At what pressure does the volume per atom of HgF2 (fluorite) come to 13.6 Å³, within 0.1 Å³? This is answered by calculations with PBEsol, carried out in VASP. The settings covered by the runs are 0, 1.5, 3 and 6 GPa. No other settings can be checked with this data.

The search starts at 0 GPa, where the result is 14.2 Å³.

So far the value is too high. It is known that pressure lowers the volume per atom. This points to 1.5 GPa as the next setting, and the run there gives 14.0 Å³.

The last step went the right way but not far enough, so the next run is at 3 GPa, further on. It gives 13.9 Å³.

Drawing a straight line through the last two results puts the target near 7.5 GPa. The closest setting that can be used is 6 GPa, and it gives 13.5 Å³.

This meets the target of 13.6 Å³ within the tolerance. The search took four runs in total.

The runs described above are summarised in the table below, in the order in which they were performed.

| pressure (GPa) | volume per atom (Å³) |
|---|---|
| 0 | 14.2 |
| 1.5 | 14.0 |
| 3 | 13.9 |
| 6 | 13.5 |